We look for the biaxial strain in the (110) plane that brings the mean nearest-neighbour distance of PbSe (rock salt) to 2.9836 Å (tolerance 0.0040 Å), calculating with LDA in the unnamed code. The available settings are -2.4, -1.2, 0, +1.2 and +2.4 %, and no others.

At +1.2 %, the result is 3.0250 Å.
We are too high at the moment. Since stretching a crystal usually moves its atoms apart, -1.2 % is the sensible next step. It comes out at 2.9838 Å.
This meets the target, and we stop.